### Biaxial strain in the (001) plane and the mean nearest-neighbour distance of Al4NiCu2Ag (Pmmm): locating a target value

Exercise: at which biaxial strain in the (001) plane does the mean nearest-neighbour distance of Al4NiCu2Ag (Pmmm) reach 2.593 Å, within 0.001 Å? We answer this with calculations using PBE in GPAW. A calculation is possible at 0, +1.5, +3 and +4.5 %, but at no other setting.

The first run is at 0 %. It gives 2.584 Å.

The value so far is too low. We know that stretching a crystal usually moves its atoms apart. So the next setting is +1.5 %, on the side this points to. It gives 2.593 Å.

This meets the target of 2.593 Å within the tolerance. The search took two runs.